## Choosing the pressure to tune the lattice parameter a of Mg2Sn (antifluorite)

We searched for the pressure that brings the lattice parameter a of Mg2Sn (antifluorite) to 6.66 Å within 0.01 Å, using r2SCAN in VASP 6.6.1. No setting other than 0, 2, 4, 6 and 8 GPa can be run.

Starting at 0 GPa, we obtain 6.75 Å. Because pressure usually shortens the lattice parameters, a result that is too high points to 2 GPa. That run gives 6.66 Å. With 6.66 Å at 2 GPa, the target of 6.66 Å is met after two runs.